The question is at which strain along [001] under uniaxial stress the transverse strain of CoNiSi4 (P4/mmm) reaches -0.533 %, within 0.060 %. Calculations with AM05 in VASP 6.6.1 answer it. The permitted settings are -1.5, -0.75, +0.75 and +1.5 %. Runs at other settings are not possible.

At -1.5 % the result is 0.574 %. The result up to now is too high. The relevant fact is that a crystal that is stretched in one direction usually shrinks across it. This points toward +0.75 %. At +0.75 % the value is -0.270 %. Drawing a straight line through the last two results gives about +1.45 %. The closest setting available is +1.5 %. It yields -0.541 %. With -0.541 %, the run at +1.5 % lies within the tolerance. The search is complete after three runs.